A search for elastic constant C11 among crystals of space group Pa-3

This search uses r2SCAN in VASP 6.6.1 to calculate the elastic constant C11 of 8 crystals of space group Pa-3, one at a time, until one comes to 504.14 GPa within 10.00 GPa.

The table below shows each candidate's formation energy, as found in earlier calculations.

```
candidate  formation energy (eV/atom)
PdSe2                         -0.2882
InAs                          -0.2707
AlAs                          -0.4537
PtP2                          -0.7965
PtSb2                         -0.5411
IrO2                          -0.8605
PdP2                          -0.4447
AlSb                          -0.1230
```

The choice is guided by a trend seen earlier for crystals of space group Pa-3: those with a higher formation energy tend to have a lower elastic constant C11.

We start with PtSb2. Its elastic constant C11 comes out at 244.89 GPa. Below target. Next is IrO2, chosen for its lower formation energy (-0.8605 eV/atom), and it gives 498.04 GPa. This crystal meets the target, so the search is done.